At which biaxial strain in the (10-10) plane does the minimum direct gap of SiO2 (P6_222) come to 5.43 eV, within 0.02 eV? Calculations with PBEsol, run in Quantum ESPRESSO, are used to find out. Runs can be carried out at -3, -1.5, 0, +1.5 and +3 %, and nowhere in between.

At +1.5 %, the first calculation gives 5.62 eV.

The result exceeds the target, and a second point is needed to see which way to go. At +3 % the value is 5.44 eV. This lies within the tolerance, so the search ends here.